This section looks for the biaxial strain in the (110) plane that brings the density of W (bcc) to 18.63 g/cm³ within 0.02 g/cm³. Each run is a PW91 calculation in VASP 6.6.1. The settings we are able to run are -0.75, 0, +0.75 and +1.5 %, and no others.

The first run, at 0 %, gives 18.80 g/cm³.

It helps to remember that stretching a crystal usually lowers its density. Our value is too high, so +1.5 % is the next setting on the right side, and it gives 18.49 g/cm³.

The linear estimate from the last two runs is about +0.82 %. At +0.75 %, the nearest available setting, we get 18.64 g/cm³.

That is close enough to 18.63 g/cm³, and the search ends after three runs.